### Finding the biaxial strain in the (0001) plane that gives HfCrSb2 (P-3m1) a chosen maximum atomic spin moment

This section searches for the biaxial strain in the (0001) plane that brings the maximum atomic spin moment of HfCrSb2 (P-3m1) to 2.744 μB, to within 0.005 μB, using PBEsol calculations in Quantum ESPRESSO 7.5. Calculations can be run only at the settings -1, 0, +1 and +2 %, so the answer has to be taken from among these values.

The first run, at +1 %, gives 2.709 μB. This lies below the target. To see which way the value moves, a second run is made at 0 %, which gives 2.741 μB. This is within the tolerance of the target, so the search ends after two runs.